Calculations with PET-OMat-S in UPET 0.3.1 are made one candidate at a time to find which of 10 crystals of space group Pm has a minimum optical phonon frequency of 80.0 cm⁻¹, within 3.0 cm⁻¹.

Values of bulk modulus for all candidates are available from previous calculations:

```
candidate	bulk modulus (GPa)
ZrHfW2Si4	177.2
Hf3Ti2WN6	266.3
Hf3IrSi4	158.3
Ti3CoSi4	148.9
GaIn2N3	131.2
Nb2CoCu	180.6
V3Co4NiSi4	195.0
Si3Pb5C4	35.6
EuGa2Se2S2	31.6
AlGaAsN	74.0
```

As a guide, earlier data on crystals of space group Pm show that the minimum optical phonon frequency is mostly higher for those whose bulk modulus is higher.

The search starts with V3Co4NiSi4, which gives 121.1 cm⁻¹. The value lies above the target, so AlGaAsN, whose bulk modulus is lower at 74.0 GPa, is calculated next. It gives 51.9 cm⁻¹. Linear estimation from the last two results places the target near a bulk modulus of 123.1 GPa. The closest remaining candidate is GaIn2N3, at 131.2 GPa, which gives 79.4 cm⁻¹. This matches the target within the tolerance, so this crystal is the one sought.